# Identification of a crystal with a given longitudinal speed of sound among crystals of three elements

The question is which of 10 crystals of three elements has a longitudinal speed of sound of 7.6 km/s, within 0.2 km/s. The longitudinal speed of sound is calculated for one candidate at a time with SevenNet-l3i5 in SevenNet 0.13.0. The candidates are listed below with their mean atomic mass, which is known beforehand.

```
candidate	structure	mean atomic mass (u)
CoNi6Pt	P4/mmm	76
Cs2TaCl6	Fm-3m	73
Hf2GeN4	P2_1/m	69
Al4AsP3	R3m	34
Mg5TeS4	I4/m	38
K2WCl6	Fm-3m	53
Al2Ni9Ge	P-3m1	55
ScGaO3	P6_3cm	33
NaAu7O4	C2/m	122
TaNbN2	Pmma	75
```

Within crystals of three elements, those with a higher mean atomic mass have in earlier results mostly shown a lower longitudinal speed of sound. The next candidate is chosen with this in mind.

Starting with Al4AsP3, one obtains 7.1 km/s. This is too low, so a crystal with a lower mean atomic mass is taken next: ScGaO3, with a mean atomic mass of 33 u. It gives 7.6 km/s. Since this crystal matches the target of 7.6 km/s, the search concludes with it.